Looking for the right minimum direct gap among crystals that contain silicon

Which of 9 crystals that contain silicon has a minimum direct gap of 2.2 eV, within 0.1 eV? Calculations with PBE in SIESTA 5.4.2, one candidate at a time, can find out. For every candidate, the formation energy is known from previous calculations:

| candidate | formation energy (eV/atom) |
|---|---|
| Si6Ge5Sn (Cm) | 0.0532 |
| HfPtSi (half-Heusler) | -0.9968 |
| ScGaSi2O7 (C2) | -2.6763 |
| Si3Ge2C5 (Cm) | 0.0421 |
| ZrSiC2 (R3m) | -0.0126 |
| SiO2 (I-4) | -2.5658 |
| Ge2SiN4 (R3m) | -0.3078 |
| Si4SnC5 (I-4m2) | 0.0411 |
| Cu2SiP2Cl2 (Fmm2) | -0.1814 |

Earlier results for crystals that contain silicon show that those with a higher formation energy mostly have a smaller minimum direct gap, which helps guide the choice.

A calculation for Si6Ge5Sn opens the search and yields 0.3 eV. Below the target, then. Next in line is HfPtSi, chosen for its lower formation energy of -0.9968 eV/atom, and it gives 2.1 eV. This crystal fits, and the search ends here.